Effect of strain along [110] under uniaxial stress on the volume per atom of CoNiSi4 (I4_1/amd), with a target value in view

At which strain along [110] under uniaxial stress does the volume per atom of CoNiSi4 (I4_1/amd) reach 13.07 Å³, within 0.01 Å³? I answer this with MACE-MPA-0 calculations in MACE. The settings I can compute are limited to -1.6, -0.8, 0, +0.8 and +1.6 %.

My first run is at 0 %. It gives 13.13 Å³. The value so far is too high. Since stretching a crystal usually gives it more volume, I moved to -1.6 %, which gives 13.07 Å³. The value is close enough to 13.07 Å³, so I end the search after two runs.